PBE calculations in VASP 6.6.1 are run on 12 crystals of space group I4/mmm that contain fluorine, one at a time, until one shows a band gap of 6.028 eV within 0.300 eV. The crystal structures had been relaxed with PBEsol before these calculations. The table lists the known mean atomic mass of every candidate.

| candidate | mean atomic mass (u) |
|---|---|
| Cs2PdF4 | 64.03 |
| Cs2CuF4 | 57.91 |
| Cs2HgF4 | 77.49 |
| Ba2Ni2S2OF2 | 56.68 |
| Rb2MgF4 | 38.75 |
| Ba2Co2S2OF2 | 56.74 |
| Cs2CaF4 | 54.56 |
| Mg2CdPbF8 | 43.35 |
| Rb2AgPdF6 | 49.92 |
| Rb2MnF4 | 43.12 |
| Ba2Fe2S2OF2 | 56.05 |
| Rb2ZnF4 | 44.62 |

The choice follows a trend from earlier results for crystals of space group I4/mmm that contain fluorine: where the mean atomic mass is higher, the band gap is mostly smaller. The first candidate is Rb2AgPdF6, with a band gap of 0.000 eV. The value is too low. Moving to a lower mean atomic mass, we take Rb2MgF4, whose mean atomic mass is 38.75 u, and obtain 6.559 eV. A straight line through the two latest results reaches the target at a mean atomic mass near 39.65 u. Rb2MnF4 has the closest mean atomic mass of the remaining crystals, 43.12 u, and yields 2.348 eV. The search is complete without a hit. Its guiding rule, applied to the results, places the mean atomic mass of the wanted crystal between 38.75 u and 43.12 u. All untried candidates fall outside this window. The closest value, 6.559 eV, was found for Rb2MgF4.